Choice of biaxial strain in the (100) plane for a required density in Hf3CoRu2B3 (Amm2)

The density of Hf3CoRu2B3 (Amm2) depends on the biaxial strain in the (100) plane. Target: 12.176 g/cm³, tolerance 0.020 g/cm³. Each run is a MACE-MPA-0 calculation in MACE. We can run at -1, 0, +1 and +2 % and at no other setting.

We begin at 0 % and get 12.057 g/cm³. The value so far is too low. Since stretching a crystal usually lowers its density, the next setting is -1 %. It gives 12.185 g/cm³. The target was 12.176 g/cm³. This result is within the tolerance, so the search stops. For reference, interpolation puts exactly 12.176 g/cm³ at about -0.93 %.